**Searching among films that contain indium for a chosen surface energy**

Calculations with PET-OMat-S in UPET 0.3.1 are made one candidate at a time, to find which of 11 films that contain indium has a surface energy of 0.55 J/m², within 0.02 J/m².

For every candidate, the mean nearest-neighbour distance is known from previous calculations:

| candidate | crystal structure | film | mean nearest-neighbour distance (Å) |
|---|---|---|---|
| AlGa3InP5(11-20) | R3m | 7.8 Å | 2.38 |
| InCuTe2(110) | I-42d | 8.9 Å | 2.62 |
| Al2In3As4P(010) | Cm | 8.4 Å | 2.49 |
| GaInAsN(11-20) | R3m | 3.6 Å | 2.11 |
| In2SbAs(11-20) | P3m1 | 6.8 Å | 2.71 |
| MgTiIn2N4(11-20) | P-6m2 | 5.3 Å | 2.03 |
| In5As4P(11-20) | R3m | 8.6 Å | 2.63 |
| AlInP2(11-20) | R3m | 8.1 Å | 2.40 |
| GaIn4Bi5(100) | I-4m2 | 7.2 Å | 2.92 |
| AlIn4As3P2(11-20) | R3m | 6.4 Å | 2.55 |
| In3As2P(11-20) | P3m1 | 8.5 Å | 2.61 |

Guided by earlier results for films that contain indium, the search relies on the finding that those with a larger mean nearest-neighbour distance mostly show a lower surface energy.

The search starts with AlGa3InP5(11-20), which gives 0.68 J/m². Since the value is above the target, Al2In3As4P(010) follows, its mean nearest-neighbour distance of 2.49 Å being larger. It returns 0.55 J/m². This crystal fits, and the search ends here.